## Zr3HfS8 (P-42m): pressure needed for a given minimum direct gap

At which pressure does Zr3HfS8 (P-42m) have a minimum direct gap of 0.63 eV? Tolerance 0.01 eV. Runs use GFN1-xTB in tblite. We can compute at 0, 1.5, 3 and 6 GPa and at no other settings.

First run at 0 GPa: 0.71 eV. Too high at the first run, which sat at the edge of the settings. So we can only go one way. The next run uses 3 GPa. Result: 0.63 eV. This meets the target of 0.63 eV. Done after two runs.